### Which biaxial strain in the (0001) plane gives WS2 (P6_3/mmc) the volume per atom we want?

We want to know at which biaxial strain in the (0001) plane the volume per atom of WS2 (P6_3/mmc) comes to 17.492 Å³, allowing 0.020 Å³ either way. PET-OMat-S+D3(BJ) calculations in UPET will tell us. You can only run the calculation at the following settings: -0.5, 0, +0.5 and +1 %.

The calculation at 0 % comes out at 17.633 Å³.

At this point the result is too high, and stretching a crystal usually gives it more volume. The search therefore continues with -0.5 %, which yields 17.495 Å³.

This lies within the tolerance of the target, so no further runs are needed.